# Looking among crystals that contain selenium for a set maximum zone-centre phonon frequency without LO shift

The search covers 8 crystals that contain selenium, looking for a maximum zone-centre phonon frequency without LO shift of 160.00 cm⁻¹ give or take 7.00 cm⁻¹. Each candidate is calculated in turn, with rVV10 in VASP.

Values of mean nearest-neighbour distance for the candidates come from earlier calculations and are given below.

```
candidate	structure	mean nearest-neighbour distance (Å)
MgSc2Se4	R-3m	2.57
Zn2Al2Se5	P-3m1	2.49
Al2Cd2Se5	P-3m1	2.54
GaIn3Se3S	P3m1	2.63
Pb2SeO	P-4m2	2.78
ZrSeS	P3m1	2.63
Ga4TeSe3	P3m1	2.53
MoTeSe	P-6m2	2.68
```

In earlier results for crystals that contain selenium, the maximum zone-centre phonon frequency without LO shift was mostly lower where the mean nearest-neighbour distance was larger. This rule, limited to crystals that contain selenium, informs the selection.

1. For Zn2Al2Se5, the first candidate, the maximum zone-centre phonon frequency without LO shift is 439.63 cm⁻¹.
2. Since the value is too high, MoTeSe is chosen for its larger mean nearest-neighbour distance of 2.68 Å. Its result is 314.83 cm⁻¹.
3. That is too high, so next comes a crystal with a larger mean nearest-neighbour distance: Pb2SeO, at 2.78 Å. It gives 156.35 cm⁻¹.

Having found the crystal that meets the target, the search stops after three runs.